This search looks for a crystal with an effective electron mass of 0.54 mₑ, within 0.06 mₑ, among 14 crystals that contain silicon. The effective electron mass is calculated with revPBE in GPAW, one candidate at a time. Before these calculations, the structures had been relaxed with PBEsol. The table below gives the known band gap of each candidate. The values are taken from earlier calculations.

| candidate | structure | band gap (eV) |
|---|---|---|
| TiSiO4 | F-43m | 3.990 |
| SiO2 | C2 | 6.566 |
| Hf2TiSiO8 | I-4m2 | 3.697 |
| SiSn3O8 | Immm | 1.565 |
| Zr2TiSiO8 | I-4m2 | 3.514 |
| SiGeO4 | F-43m | 4.332 |
| SiO2 | P3_221 | 6.038 |
| SiSnC2 | P3m1 | 1.674 |
| ZrSiGeO6 | P2 | 4.684 |
| SiSn3O8 | R-3 | 1.406 |
| ZrSiC2 | P6_3mc | 0.488 |
| SiGe3Sn2N8 | Pm | 1.498 |
| Si4GeSnN8 | Pm | 2.830 |
| TiSiSn2O8 | I-4m2 | 2.078 |

In earlier results for crystals that contain silicon, the band gap and the effective electron mass mostly rise together. Candidates with a larger band gap are therefore expected to have a larger effective electron mass. This guides the choice.

1. The first calculation is for SiO2 (C2). The effective electron mass is 1.62 mₑ.
2. This result is too high. The next candidate therefore has a smaller band gap. It is SiGeO4, with a band gap of 4.332 eV. Its result is 0.52 mₑ.

The sought crystal has been found. No further candidates are checked.